**Which biaxial strain in the (0001) plane gives Al2AsP (R-3m) the wanted density**

This entry records a search over biaxial strain in the (0001) plane for Al2AsP (R-3m). The target is a density of 3.73 g/cm³, within 0.01 g/cm³, and each run is a PBE calculation in VASP. The available runs cover -1, 0, +1 and +2 % and nothing in between.

The first run, at 0 %, gives 3.80 g/cm³. At this point the value was too high, and it is known that stretching a crystal usually lowers its density. Following that, I tried +2 %, which gave 3.73 g/cm³. This lies close enough to the target of 3.73 g/cm³, and I stopped after two runs.